Reaching a chosen density in GaInN2 (P3m1) by adjusting share of In replaced by Y

At which share of In replaced by Y does the density of GaInN2 (P3m1) reach 5.779 g/cm³, within 0.070 g/cm³? To answer this, calculations with PBEsol in Quantum ESPRESSO are run at several settings. The settings available for the runs are limited to 0, 33.3, 66.7 and 100 %.

We begin at 33.3 %, where the calculation yields 6.164 g/cm³. The result is too high, but a single run leaves the direction open. A second calculation at 0 % gives 6.610 g/cm³. The linear estimate based on the two most recent runs is about 62 %. Since 66.7 % is the nearest setting available, we calculate there and find 5.732 g/cm³. Since this is within the tolerance, no further runs are needed, and the search ends after three runs.